Searching among crystals that contain cadmium for a crystal with a target band gap

Which of 15 crystals that contain cadmium has a band gap of 1.03 eV, within 0.07 eV? The band gap is calculated for one candidate at a time with PBE+D3(BJ) in Quantum ESPRESSO. Structural relaxation was not part of these runs. It had been done before, with PBEsol.

As a guide, the mean atomic mass of each candidate, already known, is listed in the following table.

| candidate | structure | mean atomic mass (u) |
|---|---|---|
| MgZnCd2S4 | P222_1 | 55 |
| RbCdH2I3O | Cc | 75 |
| Cd2HgTe3 | I-4m2 | 135 |
| Li6In5Cd | P3m1 | 61 |
| LaCd2Ge2 | P-3m1 | 102 |
| CdSnO3 | R32 | 56 |
| CdTe | zinc blende | 120 |
| Mg3CdO4 | Pm-3m | 31 |
| Cd6Se5S | P3m1 | 92 |
| MgZnCd2Se4 | P222_1 | 79 |
| MgCdSn2O6 | R3 | 47 |
| ZnCdSn2O6 | R3 | 51 |
| Be2Cd4Se3S3 | P3m1 | 67 |
| CdPbSe2 | Pmn2_1 | 119 |
| Cd2HgSe2S | Imm2 | 103 |

The choice of candidates is guided by a trend seen in earlier results for crystals that contain cadmium: where the mean atomic mass is higher, the band gap is mostly smaller.

The first run is for CdPbSe2 and gives 0.68 eV.

Because the last result falls short of the target, Cd2HgSe2S is taken next for its lower mean atomic mass of 103 u. Its result is 0.15 eV.

Cd2HgSe2S takes the value further from the target, not closer, which shows that the mean atomic mass is only part of the picture. The search carries on. Because the last result falls short of the target, Be2Cd4Se3S3 is taken next for its lower mean atomic mass of 67 u. Its result is 1.06 eV.

The result matches the target of 1.03 eV within the tolerance, and this crystal is the one sought. The search ends after three runs.